The question is at which strain along [010] under uniaxial stress the mean nearest-neighbour distance of Si3Ge13 (Cm) reaches 2.4858 Å, within 0.0007 Å. Calculations with GFN1-xTB in tblite provide the answer. Only the settings -1.5, -1, -0.5 and 0 % can be examined, as the runs are restricted to these values.

The first calculation, at 0 %, gives 2.4892 Å. Because stretching a crystal usually moves its atoms apart, a result that is too high points to the side of the range where -0.5 % lies, and the run at that setting gave 2.4873 Å. From the last two runs, a linear estimate puts the target at roughly -0.89 %. The closest setting that can be used is -1 %, where the value is 2.4839 Å. The search thus closes without a match. The results at -1 % and -0.5 % lie on either side of the target of 2.4858 Å, with -0.5 % the nearer at 2.4873 Å, but neither is within the tolerance. Joining the two results by a straight line puts the target at approximately -0.72 %.